### Searching crystals of four elements for a target effective electron mass

We search 13 crystals of four elements for one with an effective electron mass of 1.4 mₑ, within 0.1 mₑ. Each candidate is calculated in turn with PBEsol in the unnamed code.

The band gap of each candidate is known from previous calculations and is given in the table.

| candidate | structure | band gap (eV) |
|---|---|---|
| Li2CuPS4 | I-4 | 2.06 |
| AgHgAsS3 | Cc | 1.10 |
| K2Na2I2O | I4/mmm | 1.43 |
| SiGeSnN4 | Pm | 1.69 |
| Na2LiCuTe2 | P-6m2 | 0.72 |
| Al3GaInAs5 | R3m | 0.47 |
| Sr2HfTiO6 | Amm2 | 2.76 |
| LuTa4AgO12 | P-1 | 2.41 |
| MgCd3Se2S2 | Cmm2 | 1.18 |
| AlGa2InAs4 | P-4m2 | 0.38 |
| SiSn2PbO8 | P2 | 0.79 |
| MgZn4CdO6 | Cm | 0.73 |
| LiGaSeS | I2_12_12_1 | 2.54 |

Earlier results for crystals of four elements show that those with a larger band gap mostly have a larger effective electron mass. This guides the choice of candidates. We start with SiGeSnN4, which gives 0.3 mₑ. We need a higher value, so we choose Sr2HfTiO6 with its larger band gap of 2.76 eV. It gives 2.9 mₑ. A straight line through the last two results puts the target at a band gap of about 2.14 eV. Of the crystals left, Li2CuPS4 comes nearest, at 2.06 eV, and gives 1.2 mₑ. A straight line through the last two points reaches the target at a band gap near 2.14 eV. The best match left is LuTa4AgO12, with a band gap of 2.41 eV, which gives 1.5 mₑ. So this is the crystal that matches the target of 1.4 mₑ, and the search ends.